This section determines the pressure for which the mean nearest-neighbour distance of Ga4Bi2SbP (I-42m) is 2.5189 Å within 0.0010 Å. All runs use r2SCAN in GPAW. Runs are available at 0, 0.5, 1, 1.5 and 2 GPa and at no intermediate or further settings.

The first calculation is done at 0 GPa and gives 2.5259 Å. Because pressure usually brings the atoms closer together, a value that is too high indicates which side to search. The next setting was 0.5 GPa, and the result was 2.5185 Å. The result is within the tolerance, which ends the search. In total, two runs were needed. An interpolation between the runs gives about 0.473 GPa for exactly 2.5189 Å.